Among 12 crystals that contain titanium, we seek one whose Debye temperature is 637.9 K, to within 10.0 K. Each candidate is calculated in turn with MACE-MPA-0, using MACE. For each candidate, the volume per atom has already been calculated. The table gives these values.

```
candidate     structure  volume per atom (Å³)
TiAlBi2O6        P4/mmm                11.761
ZrTi2NbN4          P4mm                10.728
TiCuAgRu           P4mm                15.137
Sr2TiIrS6          I4/m                21.045
Ti3InN4           Pm-3m                10.543
Zr2TiNbSi4           Pm                16.428
TiGe2O6              C2                16.334
ZrTiGe             Cmcm                18.328
TiTaNb2Re4         P2/m                16.000
Hf3TiC4           Pm-3m                12.129
NaLaTi2O6         Fm-3m                11.899
BaSr2Ti2SnO9       P3m1                13.005
```

Earlier results for crystals that contain titanium show that those with a larger volume per atom mostly have a lower Debye temperature. This guides the choice of the next candidate.

1. For TiGe2O6, the first candidate, the Debye temperature is found to be 318.4 K.
2. As the result is too low, we proceed to Ti3InN4, whose volume per atom of 10.543 Å³ is smaller. The calculation gives 682.7 K.
3. From a linear estimate based on the last two results, the target should lie at a volume per atom of about 11.255 Å³. The nearest candidate left is TiAlBi2O6 (11.761 Å³), which gives 447.6 K.
4. Joining the last two results by a straight line, we expect the target at a volume per atom of roughly 10.775 Å³. Among the candidates left, ZrTi2NbN4 (10.728 Å³) is nearest, and its result is 642.3 K.

This meets the requirement, and the search is complete after four runs.